The target was a Young's modulus of 231 GPa, with a tolerance of 7 GPa, and the candidates were 12 crystals of space group Pmmm. Each run used PET-OMat-S in UPET and covered a single candidate. The table below lists the volume per atom of each candidate, taken from earlier calculations.

\begin{tabular}{lr}
\hline
candidate & volume per atom (Å³) \\
\hline
CoNiMo2 & 13.01 \\
Fe2Co3Au3 & 13.88 \\
Hf2TiTaSi4 & 16.52 \\
Hf2TiRuN4 & 10.81 \\
Ce4CdCu2Au & 22.45 \\
Ti2TaRuO8 & 11.15 \\
K3NaH4 & 20.89 \\
LaYRu6Si4 & 16.54 \\
TiNbGe2 & 16.69 \\
TiNbSiGe & 16.16 \\
Fe2Ni4PdIr & 12.22 \\
FeNi5 & 10.91 \\
\hline
\end{tabular}

For crystals of space group Pmmm, earlier results indicated that a larger volume per atom mostly went with a lower Young's modulus. We used this to choose among the candidates. Starting with Ce4CdCu2Au, we found a Young's modulus of 83 GPa. The value lay below the target, so the search moved to a smaller volume per atom. For TiNbSiGe, with 16.16 Å³, the calculation gave 140 GPa. Since the value was below the target, the search moved to a smaller volume per atom with Fe2Ni4PdIr, at 12.22 Å³, which gave 236 GPa. The result was within the tolerance of the target, which identified this crystal as the one sought.